## Finding the biaxial strain in the (001) plane that gives HfTi3O8 (Cm) the minimum direct gap we want

Our task is to find the biaxial strain in the (001) plane at which HfTi3O8 (Cm) has a minimum direct gap of 3.20 eV, within 0.02 eV. We shall do this by running WC calculations in SIESTA. Note for beginners: the structures were not relaxed with the same method. That step was done beforehand with PBEsol. We are limited to a fixed set of settings here, namely -3.6, -2.4, -1.2 and 0 %, so no other values can be chosen.

We begin at 0 %, which gives 2.98 eV.

Our first run sat at one end of the range of settings, and the value it gave was too low. The only way forward is towards the other end, so we try −2.4 % next and obtain 3.17 eV.

The last step went the right way but not far enough, so we go further, to −3.6 %. This gives 3.25 eV.

The search stops here without a setting that works. For −3.6 % and −2.4 %, which sit side by side among the available settings, the results lie either side of 3.20 eV but both fall outside the tolerance. The better of the two is −2.4 %, at 3.17 eV. A straight line between them crosses the target at about −2.9 %.

The runs discussed above are collected in the table below, in the order in which they were carried out.

```
strain (%)  minimum direct gap (eV)
0                              2.98
−2.4                           3.17
−3.6                           3.25
```